Task: among 13 crystals that contain copper, find one with a degree of spin polarisation near the Fermi level of 65 %, within 3 %. Each candidate is calculated in turn with PBEsol in the unnamed code.

Earlier calculations provide the mean nearest-neighbour distance. The table shows it for each candidate.

| candidate | structure | mean nearest-neighbour distance (Å) |
|---|---|---|
| TiNiCuW | F-43m | 2.590 |
| CoNiCu | I4mm | 2.428 |
| TiCu | CsCl type | 2.633 |
| Co3Ni4Cu | P2/m | 2.424 |
| CoCu2Ag | P3m1 | 2.524 |
| Co2CuW | P3m1 | 2.482 |
| Fe2Co3Cu3 | P4mm | 2.444 |
| VCu3 | P6_3/mmc | 2.546 |
| CoNiCu | P3m1 | 2.436 |
| Ba2CoCu2Se2O2 | I4/mmm | 2.350 |
| AlCoCu2 | R-3m | 2.532 |
| CoCu | P2/m | 2.425 |
| InCuSn2O6 | Pmm2 | 2.003 |

Among crystals that contain copper, earlier results link mean nearest-neighbour distance and degree of spin polarisation near the Fermi level. A larger mean nearest-neighbour distance mostly means a lower degree of spin polarisation near the Fermi level. We pick candidates on that basis. Start with Co3Ni4Cu. The result is 72 %. Above the target. The next candidate, Fe2Co3Cu3, has a larger mean nearest-neighbour distance of 2.444 Å. It gives 56 %. Below the target. The next candidate, CoNiCu (I4mm), has a smaller mean nearest-neighbour distance of 2.428 Å. It gives 63 %. This crystal fits. The search stops here.